### Selection from crystals of three elements by band gap

The search covers 12 crystals of three elements, with a target band gap of 3.091 eV and a tolerance of 0.100 eV. Calculations are made with r2SCAN in VASP, one candidate at a time.

The table below lists the formation energy of every candidate, as obtained in earlier calculations.

```
candidate  structure  formation energy (eV/atom)
In4CO4        Cmc2_1                      −1.100
Si2Ge3Sn       I-4m2                       0.067
SiP2C           P2_1                       0.451
ZrTiC2          Pmmn                      −0.988
K2GeBr6       P2_1/c                      −1.343
Mg2ZnO3       I4/mmm                      −2.548
NbBiO4          Cmmm                      −2.175
HfSnO4        I4_1/a                      −2.822
Cd7Se3S4         R3m                      −0.770
VCrO3            R3c                      −2.527
TaSiC2          Pmm2                       0.454
Cs4Au7Sn2       R-3m                      −0.429
```

In choosing among the candidates, use is made of the observation that, for crystals of three elements, a higher formation energy mostly goes with a smaller band gap. First, HfSnO4 is calculated. Its band gap is 3.829 eV. Too high. A higher formation energy is chosen next, that of NbBiO4 (−2.175 eV/atom), which yields 1.676 eV. From a straight line through the two latest results, a formation energy of about −2.600 eV/atom is expected. Of the remaining crystals, Mg2ZnO3 (−2.548 eV/atom) is nearest, giving 3.132 eV. This crystal is therefore the one that was sought, and the search ends.